Selection of a crystal with a chosen Young's modulus from crystals of four elements

Candidates from a set of 14 crystals of four elements are calculated in turn, with MACE-MPA-0 in MACE 0.3.16, until one has a Young's modulus within 7.00 GPa of 184.26 GPa. Values of the volume per atom from earlier calculations are given below for all candidates.

| candidate | structure | volume per atom (Å³) |
|---|---|---|
| Ba3HfSnO7 | I4mm | 16.11 |
| InBAsP | Pm | 19.47 |
| TaNbH2O6 | C2/c | 13.21 |
| TaNbB2O8 | I-4m2 | 9.13 |
| KMgHBr2 | Pmmm | 23.91 |
| LaGdV2O8 | I-4m2 | 14.95 |
| NiPdPt6Si8 | Pm | 14.79 |
| BeCoNiGe | F-43m | 10.46 |
| Ta2ZnCdO7 | Imma | 12.90 |
| Sr2SbPO6 | Fm-3m | 12.89 |
| Sc5MnAl2C2 | I4/mmm | 17.02 |
| Cr4InAuSe8 | F-43m | 22.61 |
| Mg3Hg3SeS5 | P31m | 25.75 |
| Al2GaIn4As7 | R3m | 26.93 |

Previous results for crystals of four elements relate the two properties. Those with a larger volume per atom mostly have a lower Young's modulus, and this directs the choice. The calculation for Ba3HfSnO7, the first candidate, yields 162.36 GPa. To raise the value, a candidate with a smaller volume per atom is taken: NiPdPt6Si8, at 14.79 Å³. The result is 179.72 GPa. This crystal is the one sought, and the search ends.